## Screening crystals that contain barium for a specified refractive index

Among 11 crystals that contain barium, one with a refractive index of 1.75, within 0.02, was to be found. Candidates were calculated one at a time with PBEsol in VASP. Earlier calculations have already provided the band gap of every candidate. These values are listed here:

| candidate | structure | band gap (eV) |
|---|---|---|
| BaHf2SnO6 | Pmm2 | 3.16 |
| BaZr2SnO6 | Pmm2 | 2.77 |
| KBaZrNbO6 | F-43m | 2.29 |
| BaTaSbO6 | F-43m | 2.56 |
| BaH2 | Pnma | 2.53 |
| Ba2SrSO6 | Fm-3m | 3.59 |
| BaSr2Cl6 | P-6 | 4.43 |
| Ba2ZnMoO6 | Fm-3m | 2.23 |
| BaSrCl4 | P4/mmm | 5.03 |
| BaSrHf2O6 | Fm-3m | 3.59 |
| BaSrZr2O6 | Imm2 | 3.49 |

Among crystals that contain barium, earlier results indicate that the refractive index is mostly lower where the band gap is larger. This served as a guide in the search.

A value of 2.19 was obtained for BaSrZr2O6, the first candidate. The result exceeded the target, and BaSrCl4, whose band gap was 5.03 eV, was chosen for its larger band gap. It gave 1.74. This agrees with the target of 1.75 within the tolerance, and the search was concluded with this crystal. In total, two runs were made.